Finding the biaxial strain in the (100) plane that gives AlGaO3 (Cm) the wanted mean nearest-neighbour distance

Using UPET 0.3.1 with PET-OMat-S, we search for the biaxial strain in the (100) plane at which the mean nearest-neighbour distance of AlGaO3 (Cm) comes to 1.856 Å within 0.001 Å. Runs are only possible at the following settings: 0, +1, +2 and +3 %.

A first calculation at 0 % yields 1.842 Å. So far the value is too low. Since stretching a crystal usually moves its atoms apart, the next run moves to the side that this points to, with +2 %, and gives 1.852 Å. A straight line through the last two runs reaches the target at about +2.8 %. The nearest available setting is +3 %, which gives 1.856 Å. With the result inside the tolerance around the target of 1.856 Å, the search is complete.